Goal: find the pressure at which the lattice parameter a of AlCo (CsCl type) reaches 2.807 Å, within 0.003 Å. Calculations with PET-OMAD-S in UPET answer this. We can run at 0, 3, 6 and 12 GPa, nothing in between.

Run one is at 0 GPa and gives 2.822 Å. Current result too high, and pressure usually shortens the lattice parameters, so the search moves to 3 GPa. Result: 2.807 Å. The search ends with this run, as the result lies within the tolerance.